We look for the strain along [001] under uniaxial stress that gives MnCoNi2 (Pmmm) a mean nearest-neighbour distance of 2.447 Å, to within 0.002 Å, using CHGNet 0.3.0 in the chgnet package. The only settings we can calculate are -1, -0.5, 0, +0.5 and +1 %.

We begin with +1 %, which yields 2.480 Å. So far the value is too high, and stretching a crystal usually moves its atoms apart. This points to +0.5 % as the next setting. It gives 2.470 Å. From the last two runs a straight line gives roughly -0.65 %. We take -0.5 % as the nearest setting. Result: 2.446 Å. The value is close enough to 2.447 Å, so the search closes after three runs.